Search among crystals of space group Cm for a crystal with a specified minimum direct gap

From 14 crystals of space group Cm, a crystal with a minimum direct gap of 0.8 eV, within 0.1 eV, was sought. Each candidate was calculated individually with rSCAN in VASP. Structural relaxation had been carried out beforehand with PBEsol, and those structures were used without change.

The mean atomic mass was already known for every candidate and is listed below.

| candidate | mean atomic mass (u) |
|---|---|
| AlGa3O6 | 33.2 |
| AlGa2AsP2 | 50.5 |
| NbVO5 | 32.0 |
| Zn3CdO4 | 46.6 |
| Ga5InN6 | 45.6 |
| Al2Ga5InSb8 | 93.2 |
| Al3Ga3InP7 | 44.4 |
| ZnCd3Se4 | 89.8 |
| CaZn3O4 | 37.5 |
| Al2Ga5InAs8 | 69.8 |
| Ga2AsP | 61.3 |
| Ga5InP6 | 54.1 |
| Ga5InSb6 | 99.5 |
| Ga5InAs6 | 76.1 |

Candidates were selected using the trend found earlier for crystals of space group Cm: a higher mean atomic mass mostly came with a smaller minimum direct gap. Starting with Al3Ga3InP7, we obtained 1.9 eV. The result was too high, so a crystal with a higher mean atomic mass was chosen next: Ga5InAs6, with a mean atomic mass of 76.1 u. It gave 0.6 eV. According to a linear estimate, the target corresponded to a mean atomic mass of about 71.2 u. The next candidate was Al2Ga5InAs8 (69.8 u), which gave 0.8 eV. With this result, the crystal that was looked for had been found.